At what biaxial strain in the (001) plane does the strain normal to the plane of Ge2SnSe3 (Cm) come to 2.022 %, within 0.200 %? Calculations with PBE in GPAW 26.7.0 answer this. Results are available solely for -1.6, -0.8, +0.8 and +1.6 %.

The search starts at +0.8 %, with -0.834 %. The value so far is too low. Since a crystal that is stretched in a plane usually gets thinner across it, the next run uses -1.6 %, which gives 1.887 %. As this lies within the tolerance, no further runs are needed. The search took two runs.